So here's the problem: of 14 crystals of space group Pnma, which one has a Grüneisen parameter of 1.74, to within 0.04? We'll compute the Grüneisen parameter one candidate at a time, with r2SCAN in VASP 6.6.1.

From earlier calculations, we already know the bulk modulus of each candidate:

```
candidate	bulk modulus (GPa)
BaH2	32
ZrNiSi	172
ZrMoSi	188
Mg2Ge	58
SrH2	40
MoP	202
TlAgTe	39
HfRuSi	208
CaH2	49
HfPtSi	209
ZrPtSi	197
NbPtSi	231
TlAgS	34
ZrPdSi	172
```

We can lean on what is known for crystals of space group Pnma. There, those with a higher bulk modulus have mostly shown a larger Grüneisen parameter, and this guides the choice.

We start with BaH2, and its Grüneisen parameter comes out at 1.00. Too low. We go to a higher bulk modulus and take ZrNiSi, whose bulk modulus is 172 GPa. That gives 1.69. The linear estimate says a bulk modulus of about 182 GPa. The best match left is ZrMoSi, with 188 GPa, and it comes out at 1.56. The rule of thumb doesn't hold for ZrMoSi: the result got further from the target, so other things matter besides the bulk modulus. We're under the target, so the next candidate should have a higher bulk modulus. NbPtSi has 231 GPa, and it comes out at 2.19. If we draw a straight line through the last two points, the target sits at a bulk modulus near 200 GPa. The closest remaining candidate is MoP, at 202 GPa, which gives 1.70. So this crystal is the match, and the search ends after five runs.